### Picking one of the crystals that contain zirconium by its band gap

This search covers 13 crystals that contain zirconium. The aim is a band gap of 0.95 eV, within 0.10 eV, calculated with PBEsol in the unnamed code, one crystal after another.

We already have the mean atomic mass of each candidate, listed here:

| candidate | structure | mean atomic mass (u) |
|---|---|---|
| ZrO2 | Pca2_1 | 41 |
| Zr3O | P6_322 | 72 |
| Zr2N2S | P-3m1 | 49 |
| ZrIr | CsCl type | 142 |
| SrZrO3 | I4/mcm | 45 |
| ZrS2 | fluorite | 52 |
| ZrSi | Cmcm | 60 |
| ZrCl2 | R3m | 54 |
| ZrTlCuSe3 | Cmcm | 99 |
| ZrVF6 | Fm-3m | 32 |
| Zr2TeS | R-3m | 86 |
| ZrCl4 | P2/c | 47 |
| Zr2C | I4/mcm | 65 |

Within crystals that contain zirconium, earlier results show that a higher mean atomic mass mostly means a smaller band gap. The search relies on this rule for these crystals only.

First candidate: ZrVF6. Its band gap comes out at 2.91 eV. Above target, so a higher mean atomic mass is next: Zr2C (65 u) gives 0.00 eV. A straight line through the last two results puts the target at a mean atomic mass of about 54 u. Of the candidates left, ZrCl2 comes nearest (54 u) and gives 0.93 eV. This crystal is the one the search looks for, so it stops here.